# Tuning the density of Al2Ni2CuRu (P-4m2) by pressure

The question addressed is which pressure gives Al2Ni2CuRu (P-4m2) a density of 6.5 g/cm³ to within 0.1 g/cm³. The answer comes from a series of PBEsol calculations in VASP. Calculations are limited to a fixed set of settings, namely 0, 5, 10 and 20 GPa.

The initial run is made at 0 GPa and returns 6.3 g/cm³. The latest result is too low. The next setting is taken from the side indicated by the fact that pressure raises the density, so the search proceeds to 5 GPa, where the value is 6.5 g/cm³. The result is within the tolerance, so the workflow accepts it and stops the search.